There are 15 crystals that contain mercury to choose from. The target is a formation energy of −0.56 eV/atom, with a tolerance of 0.04 eV/atom. The candidates are calculated one after another with LDA in CP2K 2026.2. The table below lists the mean nearest-neighbour distance of each candidate. These values come from earlier calculations.

| candidate | structure | mean nearest-neighbour distance (Å) |
|---|---|---|
| Hg4Te3Se | P-4m2 | 2.747 |
| CaMg2Hg3O6 | C2/m | 2.016 |
| HgZnTe2 | P3m1 | 2.666 |
| Mg3HgS4 | P-4m2 | 2.452 |
| Hg6TeSeS4 | P3m1 | 2.555 |
| Cd2HgTe2S | Imm2 | 2.670 |
| ZnCdHgTe3 | Imm2 | 2.710 |
| Cd4HgS5 | Imm2 | 2.512 |
| Hg3TeSe2 | P3m1 | 2.658 |
| MgHgSe2 | P-4m2 | 2.581 |
| Hg2AsBr | R3m | 2.621 |
| HgPbS2 | P-4m2 | 2.599 |
| HgO | I4/mmm | 2.398 |
| Al2HgS4 | I-4 | 2.284 |
| CuHgTeS | P3m1 | 2.356 |

Earlier results for crystals that contain mercury show a trend. Those with a larger mean nearest-neighbour distance mostly have a higher formation energy. We use this to guide the choice.

The first crystal to be calculated is ZnCdHgTe3. It gives −0.30 eV/atom. Since the value is too high, the search moves to a smaller mean nearest-neighbour distance. The next candidate is HgPbS2, with 2.599 Å. It gives −0.25 eV/atom. The rule of thumb did not work for HgPbS2. Its result moved away from the target. Clearly, the mean nearest-neighbour distance is not the only factor. The search goes on. Since the value is too high, the search moves to a smaller mean nearest-neighbour distance. The next candidate is Mg3HgS4, with 2.452 Å. It gives −1.14 eV/atom. From the last two results, a straight line points to a mean nearest-neighbour distance near 2.548 Å. Among those left, Hg6TeSeS4 has the closest value, 2.555 Å. The calculation gives −0.21 eV/atom. A straight line through the last two results puts the target at a mean nearest-neighbour distance of about 2.516 Å. Of the remaining candidates, Cd4HgS5 comes nearest, with 2.512 Å. It gives −0.59 eV/atom. The result lies within the tolerance. This crystal is the answer, found after five runs.